Goal: find which of 10 crystals that contain nickel has a maximum atomic spin moment of 2.767 μB, within 0.050 μB. We calculate the maximum atomic spin moment one candidate at a time with revPBE in FLEUR. The structures come from an earlier relaxation with PBE, a different method from the one used here.

For each candidate, the density of states near the Fermi level is already known from earlier calculations. The table collects these values.

```
candidate,structure,DOS within 0.2 eV of the Fermi level (states/eV per atom)
Fe2CoNi,Cmmm,0.9
Ni3Pt,Cu3Au type,1.6
Fe2CoNi2,I4/mmm,0.7
CoNi2Ru,F-43m,1.4
FeCoNi2,F-43m,1.1
FeNi,P3m1,0.9
Mn3NiPdPt,Pmm2,0.5
MnAlNi6,P4/mmm,0.8
FeNiPt2,Pmmm,1.0
FeNiIr2,P4/mmm,1.2
```

For crystals that contain nickel, earlier results link a higher density of states near the Fermi level to a smaller maximum atomic spin moment in most cases. That guides which candidate comes next. First candidate: FeNiIr2. Its maximum atomic spin moment comes out at 2.646 μB. Since the value is too low, we try FeCoNi2, which has a lower density of states near the Fermi level (1.1 states/eV per atom). Result: 2.772 μB. The result meets the target of 2.767 μB, so this crystal is the answer.